Which of 9 crystals of space group P4/nmm that contain arsenic has a minimum optical phonon frequency of 114.84 cm⁻¹, within 1.00 cm⁻¹? Calculations with PBEsol in Quantum ESPRESSO are run for one candidate at a time.

The bulk modulus of every candidate is known from earlier calculations. The following table collects these values.

\begin{tabular}{lr}
\hline
candidate & bulk modulus (GPa) \\
\hline
NaMgAs & 35 \\
TiVAs & 132 \\
WSiAs & 187 \\
MoSiAs & 178 \\
KMgAs & 29 \\
SrZnAsF & 60 \\
YCuAs2 & 101 \\
TaSiAs & 175 \\
ScCuAs2 & 106 \\
\hline
\end{tabular}

Among crystals of space group P4/nmm that contain arsenic, the bulk modulus and the minimum optical phonon frequency mostly rise together, according to earlier results. The search uses this relation.

1. KMgAs is calculated first. The result is 99.58 cm⁻¹.
2. Since the result is too low, a candidate with a higher bulk modulus is chosen. YCuAs2 has a bulk modulus of 101 GPa and gives 79.34 cm⁻¹.
3. For YCuAs2, the value moved the wrong way. The bulk modulus alone does not determine the result. Further candidates are examined. Since the result is too low, a candidate with a higher bulk modulus is chosen. WSiAs has a bulk modulus of 187 GPa and gives 115.11 cm⁻¹.

This is the crystal that was looked for. No further candidate needs to be examined.